**Target electron affinity for SnSeS (Imma) through adjustment of the thickness of a film with (110) faces**

Using r2SCAN in the unnamed plane-wave code, we look for the thickness of a film with (110) faces at which the electron affinity of SnSeS (Imma) equals 5.182 eV to within 0.030 eV. Only the settings 5.4, 8.1, 10.8 and 13.5 Å can be computed, and the search is restricted to these values.

The first run, at 5.4 Å, gives 4.673 eV. Because the first run already sat at the end of the range and came out too low, every remaining setting lies on one side of it. We therefore continued with 10.8 Å and obtained 5.197 eV. The result lies within the tolerance, which completes the search after two runs.